In this example we search 9 crystals of three elements for a minimum direct gap of 0.48 eV, allowing 0.10 eV, and we calculate the minimum direct gap of one candidate at a time with WC in FLEUR MaX-R8.1. Before these calculations were made, the crystal structures had been relaxed with a different method, PBEsol. We already know the mean atomic mass of all the candidates, and it is given in the following table.

| candidate | mean atomic mass (u) |
|---|---|
| CaHfS3 (P3m1) | 62.9 |
| AlGa2N3 (P6_3mc) | 34.7 |
| Al2GaP3 (I-4m2) | 36.1 |
| Mg3CdSe4 (P-43m) | 62.7 |
| Li8SnO6 (R-3) | 18.0 |
| VCu3Se4 (P-43m) | 69.7 |
| Pb3Te2Se (P-3m1) | 159.3 |
| BaSnF6 (R-3) | 46.3 |
| AlAgTe2 (I-42d) | 97.5 |

For crystals of three elements, earlier results suggest that the mean atomic mass and the minimum direct gap tend to move in opposite directions: a higher mean atomic mass mostly comes with a smaller minimum direct gap. This helps us choose among the candidates. The search opens with Al2GaP3, whose calculated minimum direct gap is 1.73 eV. As the last result is too high, we pick VCu3Se4, whose mean atomic mass of 69.7 u is higher, and find 1.21 eV. This is too high, so a crystal with a higher mean atomic mass is chosen next: AlAgTe2, with a mean atomic mass of 97.5 u. It gives 1.07 eV. Since the result is too high, Pb3Te2Se comes next. Its mean atomic mass of 159.3 u is higher. The calculation gives 0.49 eV. This crystal thus meets the target of 0.48 eV within the tolerance, and the search is complete after four runs.